Change in volume per atom among point defects in crystals that contain phosphorus

We seek, among 12 point defects in crystals that contain phosphorus, a crystal whose change in volume per atom is 5.0 % to within 0.1 %. Each candidate is calculated in turn using PET-OMAD-S in UPET. The distance to the site's neighbours of each candidate is known from earlier calculations and is listed below.

\begin{tabular}{lrrr}
\hline
candidate & crystal structure & defect & mean distance to neighbours (Å) \\
\hline
Ca2Sc2P2C & P-6m2 & 25\% Ge & 3.009 \\
Ga4In3As5P2 & R3m & 20\% Te & 2.771 \\
NiMoP & P-62m & S-doped, cell of 27 atoms & 2.186 \\
GaAlP2 & P3m1 & Si-doped, cell of 36 atoms & 2.375 \\
Ga6Sb2AsP3 & Pm & Si-doped, cell of 24 atoms & 2.400 \\
Na2Ge3P3 & C2/m & Te-doped, cell of 48 atoms & 2.678 \\
WP2 & C2/m & As-doped, cell of 36 atoms & 2.674 \\
Nb2PC & P6\_3/mmc & As-doped, cell of 32 atoms & 2.619 \\
Al2BiP & R-3m & 5.56\% Hf, −1.2\% biaxial strain in the (0001) plane & 2.556 \\
GaInP2 & R3m & 14.3\% Mg & 2.474 \\
Li2CuP & P6\_3/mmc & Mg-doped, cell of 32 atoms & 2.687 \\
TaNb3As2P2 & Cm & 16.7\% S & 2.525 \\
\hline
\end{tabular}

In earlier results for point defects in crystals that contain phosphorus, crystals with a larger distance to the site's neighbours mostly have a larger change in volume per atom. This rule, which applies to point defects in crystals that contain phosphorus, directs the search.

We begin with GaInP2 with 14.3% Mg and obtain -0.3 %. The result is below target, so a larger distance to the site's neighbours is called for. Ga4In3As5P2 with 20% Te has 2.771 Å and comes out at 4.9 %. The search therefore ends with this crystal.